# Searching films that contain molybdenum for a chosen density of states near the Fermi level

Which of 9 films that contain molybdenum has a density of states near the Fermi level of 1.17 states/eV per atom, within 0.03 states/eV per atom? We calculate the density of states near the Fermi level for one candidate at a time, with PBEsol in the unnamed plane-wave code. Below is the mean nearest-neighbour distance of each candidate, as found in earlier calculations.

```
candidate        crystal structure                     film  mean nearest-neighbour distance (Å)
RuMo(11-20)                WC type                    6.8 Å                                 2.58
W2Mo5B14(11-20)                  –   11 Å, W at the surface                                 1.94
Mo2O3(10-11)                  R-3c                    9.7 Å                                 1.99
W2Mo9(111)                       –   10 Å, W at the surface                                 2.57
TaWMo2(110)                Heusler                    6.7 Å                                 2.68
TaMoCN(11-20)                P-6m2                   10.8 Å                                 2.04
TiAlMoC(11-20)               P-3m1                    4.5 Å                                 2.20
TaWMo(100)                    I4mm                    4.8 Å                                 2.58
TiMo(010)                        –  12 Å, Ti at the surface                                 2.67
```

Among films that contain molybdenum, a larger mean nearest-neighbour distance mostly goes with a higher density of states near the Fermi level. Earlier results show this. It guides our choice.

First we calculate TiAlMoC(11-20). Its density of states near the Fermi level is 0.77 states/eV per atom. This is too low. So we pick a crystal with a larger mean nearest-neighbour distance: W2Mo9(111), with 2.57 Å. It gives 0.69 states/eV per atom. The result for W2Mo9(111) moved away from the target, against the rule of thumb. So the mean nearest-neighbour distance is not all that counts. We continue the search. Since the result falls short of the target, the next candidate has a larger mean nearest-neighbour distance. We take TiMo(010) (2.67 Å) and find 1.23 states/eV per atom. Too high. We need a smaller mean nearest-neighbour distance, so we take RuMo(11-20) (2.58 Å). It gives 1.17 states/eV per atom. It is within the tolerance, so the search ends with this crystal.